# Mean nearest-neighbour distance of IrRuO4 (P-42_1m) as a function of biaxial strain in the (110) plane

The aim of this series of runs is to find the biaxial strain in the (110) plane at which the mean nearest-neighbour distance of IrRuO4 (P-42_1m) reaches 1.9412 Å, within 0.0030 Å. Each run is an r2SCAN calculation in VASP. Because runs are possible only at -3, -1.5, 0, +1.5 and +3 %, any setting outside this list lies beyond what the data set can address.

The search begins at 0 %, where the result is 1.9526 Å.

The value so far was too high, and since stretching a crystal usually moves its atoms apart, the search moved to -3 %, which gave 1.9210 Å.

A straight line through the last two runs reaches the target at about -1.1 %. The nearest available setting is -1.5 %, and the run there gives 1.9394 Å.

As this lies within the tolerance of the target, the search ended at this point.